The question addressed here is at which thickness of a film with (001) faces the mean nearest-neighbour distance of Au (bcc) comes to 2.824 Å, allowing a deviation of 0.002 Å. Calculations with EAM, run in LAMMPS, are used to answer it. Runs can be carried out at 5, 8.3, 11.6 and 14.9 Å and at no other settings.

The search begins at 5 Å, where the result is 2.779 Å.

The search began at one end of the settings, where the result turned out too low. Only one direction was left open after that, and the following run, at 11.6 Å, gave 2.815 Å.

Since the last change helped but did not go far enough, the next calculation is placed at 14.9 Å, beyond the previous setting. It gives 2.825 Å.

That result lies close enough to the target of 2.824 Å, and no further runs were needed.